Using AM05 in Quantum ESPRESSO, we calculate the density of states near the Fermi level of candidates from a set of 11 crystals that contain barium, one at a time, until one lies within 0.02 states/eV per atom of 0.32 states/eV per atom. Before running these calculations, we relaxed all structures with PBEsol.

Before starting, here is the mean atomic mass of every candidate, taken as known.

| candidate | structure | mean atomic mass (u) |
|---|---|---|
| Ba2CoCu2Se2O2 | I4/mmm | 72 |
| Ba2SrIrO6 | Fm-3m | 65 |
| BaMn2As2 | I4/mmm | 79 |
| BaAg2As2 | I4/mmm | 101 |
| BaRu2As2 | I4/mmm | 98 |
| Ba2Sb | I4/mmm | 132 |
| BaZrNbPbO6 | F-43m | 62 |
| BaNi2As2 | I4/mmm | 81 |
| Ba2MnCu2Se2O2 | I4/mmm | 72 |
| Ba2NiCu2Se2O2 | I4/mmm | 72 |
| BaSrZrNbO6 | F-43m | 51 |

For crystals that contain barium, earlier results suggest that the mean atomic mass and the density of states near the Fermi level rise together: a higher mean atomic mass mostly means a higher density of states near the Fermi level. The choice of candidate follows this rule.

Our first candidate, BaNi2As2, gives a density of states near the Fermi level of 0.75 states/eV per atom. To bring the result down, we choose BaZrNbPbO6, whose mean atomic mass of 62 u is lower. Its result is 0.31 states/eV per atom. This crystal meets the target of 0.32 states/eV per atom within the tolerance, so we stop after two runs.